### Finding a target bulk modulus among crystals that contain aluminium

Using SevenNet-0 in SevenNet 0.13.0, we calculate the bulk modulus of 17 crystals that contain aluminium one by one until a value of 150.77 GPa, within 4.00 GPa, is found.

We begin from the formation energy of the candidates, taken from earlier calculations and given in the table that follows.

| candidate | structure | formation energy (eV/atom) |
|---|---|---|
| AlGaInN3 | Cc | -0.625 |
| Y3Al3In2N8 | Cm | -0.944 |
| Al3Ga2P4N | Cm | -0.531 |
| Mn3Al3Co2 | P-6m2 | -0.238 |
| Al3InBP5 | Cm | -0.381 |
| Al2GaBSb4 | P3m1 | 0.092 |
| TiNbAlC | P-6m2 | -0.667 |
| Zr2AlC | P6_3/mmc | -0.682 |
| Al6CoNi2 | P-3m1 | -0.490 |
| Y2Sc6AlInN10 | Pm | -1.567 |
| Al3Ga2BAs6 | P31m | -0.298 |
| Al2In2BP5 | Cm | -0.283 |
| Sc6Al3Ga2BN12 | P31m | -1.236 |
| Hf5AlSiC3 | R3m | -0.845 |
| Mg3ScAl3In2O12 | Cm | -2.659 |
| Al3CoRu2 | Cmmm | -0.675 |
| BaAl2SnO6 | P4/mmm | -2.263 |

We know from earlier results that, within crystals that contain aluminium, a higher formation energy usually comes with a lower bulk modulus, and we let this guide the choice.

We begin with Zr2AlC, whose bulk modulus comes out at 120.70 GPa. This is too low, so the next candidate should have a lower formation energy. We take Y3Al3In2N8, with a formation energy of -0.944 eV/atom, and obtain 122.09 GPa. To raise the value, the next candidate is Y2Sc6AlInN10, with a lower formation energy, namely -1.567 eV/atom. Its result is 194.35 GPa. A linear estimate based on the last two points places the target at a formation energy of roughly -1.191 eV/atom. We therefore calculate Sc6Al3Ga2BN12, whose formation energy of -1.236 eV/atom is closest, and obtain 153.02 GPa. Since the result falls within the tolerance, the search ends with this crystal.